Here it is shown how the biaxial strain in the (001) plane can be found at which the strain normal to the plane of CrMoO6 (Amm2) equals -1.84 % to within 0.20 %. Each run is a calculation with PBEsol in VASP. Calculations can be run only at the following settings: -1.5, -0.75, +0.75 and +1.5 %.

A value of 2.10 % is found in the first run, which is made at -1.5 %. The result obtained so far is too high. This can be corrected by using the fact that a crystal that is stretched in a plane usually gets thinner across it. On that basis +0.75 % is chosen, giving -0.90 %. If a straight line is drawn through the last two results, the target is reached at about +1.46 %. The run is made at the nearest available setting, +1.5 %, and gives -1.71 %. With -1.71 % at +1.5 %, the target of -1.84 % is met, after three runs in total.

A complete list of the runs, in the order in which they were made, is given below.

| strain (%) | normal strain (%) |
|---|---|
| -1.5 | 2.10 |
| 0.75 | -0.90 |
| 1.5 | -1.71 |